# Adjustment of pressure to reach a set density for BaSrTi2O6 (P4/mmm)

The aim was to find the pressure at which the density of BaSrTi2O6 (P4/mmm) reached 5.54 g/cm³, within 0.01 g/cm³. This was determined by calculations with PBE in GPAW. The runs were restricted to the following settings: 0, 1.5, 3 and 6 GPa.

The first run, at 0 GPa, gave 5.46 g/cm³. It was known that pressure raises the density. As the value was too low, 1.5 GPa was chosen next, and it gave 5.51 g/cm³. The straight line through the two most recent results crossed the target near 2.4 GPa. At 3 GPa, the nearest available setting, the result was 5.56 g/cm³. Neither 1.5 GPa nor 3 GPa gave a result within the tolerance, although the two settings were neighbours and their results enclosed the target of 5.54 g/cm³. Of the two, 3 GPa was closer, with 5.56 g/cm³. The target would have been reached at about 2.4 GPa on a straight line between them.